# Which strain along [100] under uniaxial stress gives WSnO5 (Pmn2_1) the band gap we want?

Calculations with PBE, run in VASP, are used here to find the strain along [100] under uniaxial stress that brings the band gap of WSnO5 (Pmn2_1) to 1.05 eV within 0.02 eV. Here the choice is restricted: a run can be set up at -3, -1.5, 0, +1.5 and +3 %, but nowhere else.

Starting at 0 %, the calculation gives 0.91 eV. Since the result falls short and one run cannot tell the direction, another run at +3 % is made. The result is 0.76 eV. By a linear estimate from the last two runs, the target lies near −2.8 %. The run at −3 %, the nearest setting available, gives 1.06 eV. That is within the tolerance, so the search ends after three runs.